Among 10 crystals that contain oxygen, we seek one whose transverse speed of sound equals 2.35 km/s within 0.06 km/s, evaluating the candidates one after another with PET-OMat-S in UPET. The mean atomic mass is already known for every candidate and is listed in the table below.

```
candidate	structure	mean atomic mass (u)
CdP2O6	P-31m	30.0
SrNiSi2O6	C2/c	29.8
ZnO	wurtzite	40.7
ScRuBi2O6	R3	66.0
FeNiC2O6	R-3	23.5
Ti3GeO8	C2	28.7
VCu4O4	I-4	41.0
CaCuO2	P4/mmm	33.9
InBO3	R-3c	34.7
La2ScFeO6	Pm	47.5
```

The choice of candidates was guided by earlier results for crystals that contain oxygen, in which a higher mean atomic mass mostly came with a lower transverse speed of sound. The first candidate is SrNiSi2O6, whose transverse speed of sound comes out as 3.90 km/s. To bring the result down, we choose a crystal with a higher mean atomic mass, ScRuBi2O6 at 66.0 u, which gives 2.33 km/s. With 2.33 km/s, ScRuBi2O6 meets the target of 2.35 km/s, and the search ends after two runs.